### Target volume per atom of BaSrRu2O6 (Imm2): scan over strain along [010] under uniaxial stress

At which strain along [010] under uniaxial stress does the volume per atom of BaSrRu2O6 (Imm2) come to 12.21 Å³, within 0.01 Å³? Runs with PBEsol in VASP 6.6.1 were made to find out. Only the settings -1.5, 0, +1.5 and +3 % were available for the runs.

The search began at +1.5 %, which gave 12.39 Å³. With the value so far too high, the search moved to the side indicated by the physics, because stretching a crystal usually gives it more volume. The run at −1.5 % gave 12.21 Å³. This was within the tolerance, and the search ended after two runs.